Which of 11 crystals of space group C222 has a maximum zone-centre phonon frequency without LO shift of 1180 cm⁻¹, within 30 cm⁻¹? The maximum zone-centre phonon frequency without LO shift is calculated for one candidate at a time with MACE-MPA-0 in MACE.

The table below gives the mean atomic mass of every candidate, which is known in advance.

| candidate | mean atomic mass (u) |
|---|---|
| Ti2NbVO8 | 30.6 |
| Hf2CoIr3Si4 | 110.5 |
| HfNb2O6 | 51.1 |
| Ge2BiSb3Te8 | 124.3 |
| ZrC2O6 | 23.5 |
| Nb2CrSi6 | 45.1 |
| Ge2BiSb3Se8 | 96.5 |
| AgAuSn8 | 125.5 |
| Ti2TaSi4Ge2 | 59.4 |
| Hf2CO6 | 51.7 |
| AuPdSn8 | 125.3 |

In earlier results for crystals of space group C222, mean atomic mass and maximum zone-centre phonon frequency without LO shift have mostly moved in opposite directions, a higher mean atomic mass going with a lower maximum zone-centre phonon frequency without LO shift. This helps decide which candidate to try.

1. The calculation for Ge2BiSb3Te8, the first candidate, gives 141 cm⁻¹.
2. To bring the value up, a crystal with a lower mean atomic mass is chosen: ZrC2O6, at 23.5 u. It gives 1166 cm⁻¹.

With this result the target is met, and the search among the crystals is complete.